We looked for the biaxial strain in the (001) plane that brings the strain normal to the plane of MgAl4CdO8 (F-43m) to 2.0 % (tolerance 0.4 %), calculating with SevenNet-0 in SevenNet. The settings open to us are limited to -3, -1.5, +1.5 and +3 %.

We started at +1.5 %, which gives -2.0 %. The current value is too low. As a crystal that is stretched in a plane usually gets thinner across it, -1.5 % is the sensible next step, and it gives 2.0 %. That is within the tolerance of the target, so the search stops here.